Which of 14 crystals that contain antimony has a volume per atom of 14.50 Å³, within 0.70 Å³? We calculate the volume per atom one candidate at a time with PBE in SIESTA 5.4.2.

The known mean atomic mass of every candidate appears in the following table.

```
candidate,structure,mean atomic mass (u)
BaNi2SbAs,I4mm,90
Ca2TaSbO6,P4/mmm,48
Al3SbP2,I-4m2,44
B2SbN,P3m1,39
In4Sb3N,P-43m,105
Al2InBSb4,P3m1,83
GaSb,Immm,96
Ba2ZnSb2,Ibam,117
CaZn2Sb2,P-3m1,83
SbAsO5,C2/c,40
In4SbP3,Cm,84
Y2Sc3InSb6,Cm,97
AlB5Sb6,Cm,68
GeSb2Te3Se,Imm2,111
```

For crystals that contain antimony, earlier results link a higher mean atomic mass to a larger volume per atom in most cases, and we pick candidates accordingly.

1. For In4SbP3, the first candidate, we get 29.06 Å³.
2. Since the value is too high, we try B2SbN, which has a lower mean atomic mass (39 u). It gives 12.39 Å³.
3. A straight line through the last two results puts the target at a mean atomic mass of about 45 u. Of the crystals left, Al3SbP2 comes nearest, with 44 u. It gives 23.96 Å³.
4. From the last two points, a straight line gave about 40 u for the mean atomic mass at the target. SbAsO5, with 40 u, was nearest among those left and gave 14.18 Å³.

This crystal meets the target of 14.50 Å³, so the search ends after four runs.